Here is how I found the biaxial strain in the (001) plane at which Si3Ge3N8 (Pm) has a volume per atom of 11.46 Å³, to within 0.02 Å³. All runs were done with MACE-MPA-0 in MACE 0.3.16. Bear in mind that the calculations can be set up at -2.25, -1.5, -0.75 and 0 % and at no other settings.

The first run, at 0 %, gave 11.58 Å³. Since the value was too high and stretching a crystal usually gives it more volume, the sensible next step was -1.5 %. It gave 11.37 Å³. A straight line through the last two runs reaches the target at about -0.86 %, and the nearest setting available is -0.75 %, which gave 11.47 Å³. Since this lies within the tolerance, the search was complete after three runs.